Searching crystals of space group I4/mmm for a given volume per atom

Which of 10 crystals of space group I4/mmm has a volume per atom of 12.9 Å³? A deviation of up to 0.6 Å³ is accepted. The volume per atom is computed with PET-OMat-S in UPET, for one crystal after another.

Each candidate's mean atomic mass is available before the search starts. The values are as follows.

```
candidate  mean atomic mass (u)
SrMnBiAs                 106.61
K2NiO2                    33.78
Al6Ir                     50.59
Cd3Se2S                   87.87
SnPb2Se3                 128.34
LiCu2N2                   32.41
FeNi4Pt3                 109.48
Ca4ZnO5                   30.57
ZrCd2                    105.35
Ir2RuSi6                  72.67
```

The choice of candidates is guided by earlier results for crystals of space group I4/mmm. In these, the volume per atom is mostly larger when the mean atomic mass is higher.

The search starts with ZrCd2. The result is 21.6 Å³. Since the value is too high, the next crystal needs a lower mean atomic mass. Al6Ir has a mean atomic mass of 50.59 u. Its calculated value is 15.8 Å³. The value is too high. K2NiO2 is calculated next, because its mean atomic mass of 33.78 u is lower. The result is 20.6 Å³. The result for K2NiO2 does not follow the rule of thumb. It lies further from the target. Other factors besides the mean atomic mass matter. Since the value is too high, the next crystal needs a lower mean atomic mass. Ca4ZnO5 has a mean atomic mass of 30.57 u. Its calculated value is 13.5 Å³. This crystal meets the tolerance. The search among candidates is complete.